Here is the search for a phonon-limited resistivity at 300 K of 14.4 μΩ cm, within 2.0 μΩ cm, among 11 crystals of space group P-6m2 that contain nitrogen. The phonon-limited resistivity at 300 K was calculated for one candidate at a time, with PBEsol in the unnamed code. The candidates' Drude plasma energies, from calculations done earlier, are set out in this table:

```json
[
  {"candidate": "ZrTaN2", "Drude plasma energy (eV)": 4.5},
  {"candidate": "Mo2AsN", "Drude plasma energy (eV)": 5.1},
  {"candidate": "Ta2WCN2", "Drude plasma energy (eV)": 2.3},
  {"candidate": "Nb2MoCN2", "Drude plasma energy (eV)": 3.0},
  {"candidate": "HfTaN2", "Drude plasma energy (eV)": 4.5},
  {"candidate": "ZrTiN2", "Drude plasma energy (eV)": 4.4},
  {"candidate": "ZrHfN2", "Drude plasma energy (eV)": 5.0},
  {"candidate": "TiW2CN2", "Drude plasma energy (eV)": 2.6},
  {"candidate": "TiTaN2", "Drude plasma energy (eV)": 4.5},
  {"candidate": "TiTa2N3", "Drude plasma energy (eV)": 3.2},
  {"candidate": "ZrMoN2", "Drude plasma energy (eV)": 3.4}
]
```

Past results for crystals of space group P-6m2 that contain nitrogen show the Drude plasma energy and phonon-limited resistivity at 300 K moving in opposite directions for the most part, with a higher Drude plasma energy generally meaning a lower phonon-limited resistivity at 300 K. That shaped the order of the search.

First up was ZrTaN2, at 20.9 μΩ cm. Being above the target, this pointed towards a higher Drude plasma energy, so I took ZrHfN2 next, with a Drude plasma energy of 5.0 eV, and got 14.8 μΩ cm. So this is the crystal in question, and the search ended after two runs.